Mean nearest-neighbour distance of In2AsN (R3m) as a function of biaxial strain in the (0001) plane

This search seeks the biaxial strain in the (0001) plane at which the mean nearest-neighbour distance of In2AsN (R3m) equals 2.307 Å within 0.001 Å, computed with PET-OMat-S in UPET. Calculations are available only at -3, -2, -1 and 0 %.

At 0 %, the result is 2.323 Å. The current value is too high, and stretching a crystal usually moves its atoms apart. The search therefore moves to -2 %, with 2.312 Å. From a straight line through the last two points, the target lies near -2.9 %. The run at -3 %, closest to it, yields 2.307 Å. This meets the target of 2.307 Å within tolerance, ending the search after three runs.